We are looking for a crystal among 12 films that contain aluminium whose electron affinity is 2.96 eV to within 0.05 eV. The electron affinity is calculated for one candidate after another, using PBE in Quantum ESPRESSO. We begin with what earlier calculations tell us: the band gap of every candidate, shown in the table below.

| candidate | crystal structure | film | band gap (eV) |
|---|---|---|---|
| Al3Ga2As2P3(100) | Imm2 | 4.0 Å | 2.039 |
| AlIn4As3P2(11-20) | R3m | 8.5 Å | 1.115 |
| Al2Ga2InAs5(010) | Cm | 4.1 Å | 1.735 |
| AlH3(010) | Pnnm | 3.7 Å | 3.271 |
| AlGa2N3(010) | Imm2 | 4.8 Å | 1.273 |
| AlGaInP3(010) | Imm2 | 8.0 Å | 1.285 |
| LuAlO3(11-20) | R3c | 7.9 Å | 3.651 |
| AlAgO2(11-20) | R-3m | 8.7 Å | 1.399 |
| Al4GaSb5(11-20) | R3m | 4.4 Å | 1.367 |
| Al2O3(11-20) | R3m | 9.1 Å | 3.265 |
| Al4InN5(10-10) | – | 14 Å, In at the surface | 0.714 |
| AlGaInAs3(11-20) | P3m1 | 6.2 Å | 0.452 |

Among films that contain aluminium, earlier results show that the electron affinity is mostly smaller when the band gap is larger. This guided which candidate we tried. We begin the search with AlIn4As3P2(11-20) and obtain an electron affinity of 4.00 eV. That lies above the target, so we move to Al2O3(11-20), which has a larger band gap of 3.265 eV. The calculation gives 3.42 eV. This is too high, so we next take a crystal with a larger band gap: LuAlO3(11-20), whose band gap is 3.651 eV. It gives 2.55 eV. Drawing a straight line through the last two results, we expect the target near a band gap of 3.469 eV. The closest remaining candidate is AlH3(010) (3.271 eV), which yields 2.94 eV. This crystal is therefore the one we set out to find, with 2.96 eV as the target, and no further candidates needed checking.